# Which biaxial strain in the (001) plane gives Li4CoCuO4 (P2/m) the density I wanted

I searched for the biaxial strain in the (001) plane at which the density of Li4CoCuO4 (P2/m) comes to 3.738 g/cm³, with a tolerance of 0.005 g/cm³, running PBE in VASP 6.6.1. For this I'm restricted to runs at -1, -0.5, 0, +0.5 and +1 %.

First I tried +1 %. That gives 3.676 g/cm³.

So far the value is too low. We know that stretching a crystal usually lowers its density, so the next setting I tried was +0.5 %. It gave 3.700 g/cm³.

A linear estimate from the last two runs gives roughly -0.29 %, so the next run was at -0.5 %, the closest I can do, with 3.748 g/cm³.

Since -0.5 % and +0.5 % bracket the target, the next run was at 0 %, between the two. That gives 3.723 g/cm³.

So the search ends without a match. The neighbours -0.5 % and 0 % straddle 3.738 g/cm³, and neither is close enough. I would report -0.5 %, which gave 3.748 g/cm³, and note that a linear estimate places the target near -0.30 %.